For CaMg2Sb2 (P-3m1), the band gap should reach 1.198 eV, within 0.030 eV. The pressure needed is found with GLLB-SC in GPAW. These calculations use structures previously relaxed with PBEsol. Calculations are available only at 0, 2, 4, 6 and 8 GPa.

The search starts at 0 GPa, which gives 1.717 eV. At the first setting, which lies at one end of those available, the value is too high. It follows that the next candidate is 4 GPa. This run gives 1.437 eV.

Through the last two results, a straight line meets the target at about 7.4 GPa, so the next run is at 8 GPa. It gives 1.198 eV. The search therefore ends, since the result is within the tolerance.

The following table gives every run in the sequence in which it was carried out.

| pressure (GPa) | band gap (eV) |
|---|---|
| 0 | 1.717 |
| 4 | 1.437 |
| 8 | 1.198 |